### The biaxial strain in the (100) plane that gives CuAuPdSn (Pmm2) a chosen volume per atom

The search varies the biaxial strain in the (100) plane until the volume per atom of CuAuPdSn (Pmm2) matches 16.21 Å³ within 0.02 Å³, using r2SCAN in VASP. Only the settings -3.6, -2.4, -1.2 and 0 % are available for this search.

At 0 %, the first calculation gives 16.38 Å³.

The value so far is too high. Since stretching a crystal usually gives it more volume, the search moves to −1.2 %, which gives 16.22 Å³.

The value falls within the tolerance of the target, which ends the search.